## Looking through crystals of space group R-3m that contain carbon for a target c-axis Drude plasma energy

Which of 14 crystals of space group R-3m that contain carbon has a c-axis Drude plasma energy of 3.765 eV, within 0.200 eV? We calculate the c-axis Drude plasma energy with r2SCAN in the unnamed code, one candidate at a time.

The volume per atom of each candidate is known from earlier calculations and is listed below.

\begin{tabular}{lr}
\hline
candidate & volume per atom (Å³) \\
\hline
NbVC2 & 10.1 \\
TiTaC2 & 10.6 \\
HfTiC2 & 11.3 \\
HfNbC2 & 11.8 \\
Ti2C & 13.2 \\
Ti2GaC & 13.6 \\
Sc2C & 17.7 \\
Ti3C2 & 12.1 \\
Ti2AsC & 13.4 \\
VMoC2 & 9.6 \\
Nb2GaC & 14.6 \\
TaAlC2 & 10.4 \\
ZrTiC2 & 11.6 \\
NbAlC2 & 10.5 \\
\hline
\end{tabular}

We can narrow the search with a trend seen in earlier results for crystals of space group R-3m that contain carbon: those with a larger volume per atom mostly have a lower c-axis Drude plasma energy.

A first calculation for NbVC2 gives 4.940 eV. Too high. The next choice is ZrTiC2, with a larger volume per atom of 11.6 Å³, and it yields 3.664 eV. This result meets the tolerance, so this crystal is the one we wanted.